A search over the strain along [100] under uniaxial stress for a wanted volume per atom of Sr2NbAlO6 (P4/mmm)

Target: a volume per atom of 11.99 Å³ for Sr2NbAlO6 (P4/mmm), within 0.01 Å³, reached by adjusting the strain along [100] under uniaxial stress. Method: r2SCAN, in VASP. The possible settings for a run are limited to -0.75, 0, +0.75 and +1.5 %, so the answer has to be found among these values.

Starting at 0 %, the result is 12.05 Å³.
Because stretching a crystal usually gives it more volume, a result that is too high tells us which side to search next. The protocol takes −0.75 % and obtains 12.00 Å³.
With this the target of 11.99 Å³ is met within the tolerance, and the search is complete.